The task is to find the pressure at which Al2CoNi (P4/mmm) has a change in volume per atom of −7.17 %, to within 0.30 %. Each run uses r2SCAN in the unnamed code. Runs can only be done at 4, 8, 12 and 16 GPa. Nothing in between is available.

A first run at 12 GPa gives a value of −5.55 %. Too high so far, and one run alone gives no direction. At 16 GPa, the second run yields −7.08 %. The target of −7.17 % is met within the tolerance, and the search finishes after two runs.